### Biaxial strain in the (010) plane and the maximum zone-centre phonon frequency without LO shift of ZrHfTi2N4 (Pmmm)

We search for the biaxial strain in the (010) plane that brings the maximum zone-centre phonon frequency without LO shift of ZrHfTi2N4 (Pmmm) to 531 cm⁻¹ within 4 cm⁻¹, using MACE-MPA-0 in MACE 0.3.16. We can run calculations only at -0.8, 0, +0.8 and +1.6 %.

The search begins at 0 %, which gives 579 cm⁻¹.

The value exceeds the target. A single run gives no direction, so we try +0.8 % next and get 555 cm⁻¹.

The linear estimate from the last two runs puts the target near +1.60 %. We run the closest setting, +1.6 %, and get 533 cm⁻¹.

That result meets the tolerance, and the search ends after three runs.